Target band gap of MgCd4HgSe6 (Cm): determination of the share of Se replaced by S

At which share of Se replaced by S does the band gap of MgCd4HgSe6 (Cm) reach 1.16 eV, within 0.03 eV? Calculations with AM05 in SIESTA answer this. The choice of setting is restricted to 0, 33.3, 50, 83.3 and 100 %.

The first run, at 0 %, gives 0.70 eV. The first run sat at one end of the settings and fell short of the target. Only one side is left to search, so 50 % comes next, with 0.91 eV. Right direction, too short a step. The next run, further on at 83.3 %, gives 1.17 eV. The target 1.16 eV is met within the tolerance, which ends the search after three runs. Exactly 1.16 eV lies at about 82.0 %, by interpolation between runs.